We want to find the pressure at which Si (diamond) has a transverse speed of sound of 5.097 km/s, to within 0.007 km/s. The calculations use PBEsol in VASP 6.6.1. Calculations can be done at 0, 2, 4, 6 and 8 GPa and at no other settings.

Starting at 0 GPa, we obtain 5.149 km/s. We started at the edge of the range and landed too high. From here the search can only go one way, so we try 4 GPa. This gives 5.084 km/s.

With the target enclosed by 0 GPa and 4 GPa, we pick 2 GPa from between them and get 5.120 km/s. There is no setting that meets the target. It lies between the results for 2 GPa and 4 GPa, and neither is close enough. We keep 4 GPa as the closest, with 5.084 km/s, and note that a linear interpolation gives about 3.3 GPa for 5.097 km/s.